## Screening of crystals of space group Pm for a target maximum zone-centre phonon frequency without LO shift

The question was which of 10 crystals of space group Pm would reach a maximum zone-centre phonon frequency without LO shift of 600.0 cm⁻¹, to within 50.0 cm⁻¹. To answer it, the maximum zone-centre phonon frequency without LO shift was calculated for one candidate after another with PET-MAD-S 1.6, using UPET.

From earlier calculations, the mean nearest-neighbour distance of every candidate was already known. These values are listed below.

```
candidate    mean nearest-neighbour distance (Å)
Al2Ga4SbN5                                1.9694
Ti3NbSi4                                  2.4744
Ag2SeC2SN2                                1.5743
Al2Ga4SbP5                                2.3803
Y2Br3Cl3                                  2.7857
ZrTiH2                                    1.9159
InB3Sb4                                   2.3434
Si2GeSn                                   2.4327
Al6Sb3As2P                                2.4958
Al2Ga4SbAs5                               2.4686
```

Earlier results showed a trend for crystals of space group Pm: those with a larger mean nearest-neighbour distance mostly had a lower maximum zone-centre phonon frequency without LO shift. This guided which candidate was tried. The first candidate was Ag2SeC2SN2, with a calculated maximum zone-centre phonon frequency without LO shift of 2125.4 cm⁻¹. To bring the value down, a candidate with a larger mean nearest-neighbour distance was needed. The choice was Al2Ga4SbAs5, at 2.4686 Å, and its result was 368.7 cm⁻¹. A straight line through the last two results put the target at a mean nearest-neighbour distance of about 2.3508 Å. Of the remaining candidates, InB3Sb4 came closest, with 2.3434 Å, and it gave 573.8 cm⁻¹. The result for InB3Sb4 was 573.8 cm⁻¹, which met the target of 600.0 cm⁻¹. The search took three runs.